The target was a volume per atom of 19.79 Å³, within 0.70 Å³, and the candidates were 12 crystals of space group P3m1. I calculated them one at a time with PET-OMat-S+D3(BJ) in UPET.

Each candidate's mean atomic mass was known in advance and is given here.

| candidate | mean atomic mass (u) |
|---|---|
| GaIn3TeSe3 | 97 |
| GaIn3S4 | 68 |
| Hf2SeS3 | 89 |
| ScAl3N4 | 23 |
| Be3CdS4 | 33 |
| Ga8Se5S3 | 66 |
| Al2Tl2Se3S | 91 |
| ZrSiC2 | 36 |
| Mg3HgSeS3 | 56 |
| AlGa2N3 | 35 |
| Ge3SeS5 | 51 |
| Al3Ga5Te8 | 91 |

For crystals of space group P3m1, a higher mean atomic mass had mostly gone with a larger volume per atom in earlier results. I chose candidates with that in mind.

I started with Al3Ga5Te8, which gave 30.02 Å³. Since the value was too high, I went for Ge3SeS5, with a lower mean atomic mass of 51 u. It came out at 20.24 Å³. That matched the target of 19.79 Å³ within the tolerance, which made this crystal the answer.